The aim here is to find the pressure at which Zn3GeO4 (Cm) has a lattice parameter b of 5.449 Å to within 0.005 Å. We address this with PET-OMat-S in UPET. Runs are available at 0, 2, 4, 6 and 8 GPa and at no other settings.

Our first calculation was done at 0 GPa. It yields 5.505 Å. The value so far is too high. Since pressure usually shortens the lattice parameters, the next run moved to 2 GPa, which gave 5.475 Å. Following a straight line through the two most recent runs, we expect the target around 3.7 GPa. At 4 GPa, the nearest available setting, we obtain 5.449 Å. This is within the tolerance of the target value, so the search ends here after three runs.